Here we search 14 crystals of space group Amm2 for an effective electron mass of 0.129 mₑ, allowing 0.030 mₑ either way. Every calculation is an r2SCAN run in the unnamed plane-wave code, made for one candidate before moving on. Earlier calculations have provided the band gap for every candidate. These are collected in the following table.

```
candidate   band gap (eV)
YScInN3             1.406
CsLaHf2O6           3.896
Ba2TiPbO6           1.015
Sr2NbBiO6           3.656
BaHf2PbO6           4.219
Ca2NbBiO6           3.491
PbP2H5CI3           1.119
Hf3TiO8             3.187
RbTaO3              2.825
GeP2H5CI3           1.134
MgGeSnO5            2.632
Al2In2BiP3          0.439
GaInAs2             0.336
SnP2H5CI3           1.317
```

We are guided by earlier results for crystals of space group Amm2: within this group, a larger band gap mostly goes with a larger effective electron mass.

For the first candidate, SnP2H5CI3, we obtain an effective electron mass of 0.328 mₑ. Since the value is too high, we choose Ba2TiPbO6, with a smaller band gap of 1.015 eV, and obtain 0.484 mₑ. The result for Ba2TiPbO6 moved away from the target, against the rule of thumb, so the band gap is not all that counts. The search goes on. Since the value is too high, we choose GaInAs2, with a smaller band gap of 0.336 eV, and obtain 0.025 mₑ. From a linear estimate, a band gap of about 0.490 eV should hit the target. Of the remaining crystals, Al2In2BiP3 is closest at 0.439 eV, and its result is 0.110 mₑ. This crystal is therefore the one we wanted, found after four runs.